### Finding the number of layers that gives SnS2 (CdI2 type) a target band gap

This work finds, by r2SCAN+D3(BJ) calculations with VASP, the number of layers for which the band gap of SnS2 (CdI2 type) equals 1.79 eV to within 0.01 eV. Geometry relaxation had been carried out with PBE+D3(BJ) before these calculations. Within this study, simulations are restricted to 1, 2, 3 and 5 layers.

We start at 2 layers and obtain 1.84 eV. Above target after one run, the search continues at 1 layer, with a result of 1.89 eV. Since the previous step moved away from the target, the search turns to 3 layers, yielding 1.79 eV. Since this matches the target of 1.79 eV within the tolerance, no further runs are needed.